Which of 11 crystals of space group P-3m1 has a volume per atom of 14.4 Å³, within 0.5 Å³? The volume per atom is calculated with r2SCAN in the unnamed plane-wave code, one candidate at a time.

The table lists the known mean atomic mass of each candidate.

```
candidate,mean atomic mass (u)
Ba2CaZr3O9,48.83
Mg2PbSe2S,74.30
TiAgS2,54.96
Ti4In2NO,56.39
Na2PdC2,35.28
Y3Mg2Zn,63.45
GaAg9Sn2,106.50
AlGa2InO6,37.72
BaSr2MgSi2O8,37.22
BaMg2As2,67.16
Al3Ni2,39.67
```

Earlier results for crystals of space group P-3m1 show that a higher mean atomic mass mostly goes with a larger volume per atom. This guides the choice. The first run, on BaSr2MgSi2O8, yields 13.1 Å³. Too low, so the search moves to a higher mean atomic mass and takes Al3Ni2 (39.67 u), which yields 13.5 Å³. A higher mean atomic mass should raise the result, so Ba2CaZr3O9 (48.83 u) follows and gives 14.6 Å³. This crystal fits the target, and no further candidates are needed.